### Finding the biaxial strain in the (001) plane that gives AlCo2CuO4 (C2/m) a chosen density

Using SIESTA 5.4.2 with PBE, we search for the biaxial strain in the (001) plane at which the density of AlCo2CuO4 (C2/m) equals 5.41 g/cm³ to within 0.01 g/cm³. The settings open to us are limited to -1.5, -0.75, 0, +0.75 and +1.5 %, so only these can be considered.

The first run, at −1.5 %, gives 5.58 g/cm³. The result is too high. Physics helps with the next choice here: stretching a crystal usually lowers its density. Following this, we move to 0 %, which gives 5.49 g/cm³. A linear estimate from the last two runs points to about +1.33 %. The nearest setting we can use is +1.5 %, and it gives 5.41 g/cm³. That lies close enough to the target of 5.41 g/cm³, and the search is complete after three runs.